## Adjusting the pressure until ZrFe3Mo3Si6 (Cmm2) has the wanted change in volume per atom

You want to know what pressure brings the change in volume per atom of ZrFe3Mo3Si6 (Cmm2) to −7.062 %, give or take 0.300 %. I find out with PBE in the unnamed plane-wave code. I can run the calculations at 5, 10, 15 and 20 GPa and at no other settings.

My first run is at 10 GPa. It gives −4.996 %. Too high so far, and one point does not show which way to move. A second run at 5 GPa gives −2.661 %. The linear estimate from the last two runs puts the target at about 14.4 GPa. At 15 GPa, the closest setting I can use, the value is −7.072 %. This meets the target −7.062 % within the tolerance, so no further runs are needed.